Suppose we need a formation energy of -0.1946 eV/atom, within 0.0400 eV/atom, and have 10 crystals with the Heusler structure that contain gold to choose from. Using r2SCAN in VASP, we calculate the formation energy of one candidate after another.

Here is the volume per atom of each candidate, as found in earlier calculations.

```json
[
  {"candidate": "Ca2AuAs", "volume per atom (Å³)": 23.620},
  {"candidate": "Mg2AuAs", "volume per atom (Å³)": 18.479},
  {"candidate": "YInAu2", "volume per atom (Å³)": 21.011},
  {"candidate": "AlCu2Au", "volume per atom (Å³)": 13.716},
  {"candidate": "Sr2AuP", "volume per atom (Å³)": 26.558},
  {"candidate": "MgAg2Au", "volume per atom (Å³)": 17.462},
  {"candidate": "AuPd2Sn", "volume per atom (Å³)": 16.885},
  {"candidate": "Ca2AuN", "volume per atom (Å³)": 18.929},
  {"candidate": "Ba2AuAs", "volume per atom (Å³)": 31.735},
  {"candidate": "Ca2AuP", "volume per atom (Å³)": 22.682}
]
```

Earlier results for crystals with the Heusler structure that contain gold show that those with a larger volume per atom mostly have a lower formation energy. We use this to guide the choice. First comes Sr2AuP: -1.0389 eV/atom. Since the value is too low, the next candidate has a smaller volume per atom: AlCu2Au with 13.716 Å³, giving -0.1815 eV/atom. That is close enough to the target of -0.1946 eV/atom, so this crystal is the answer.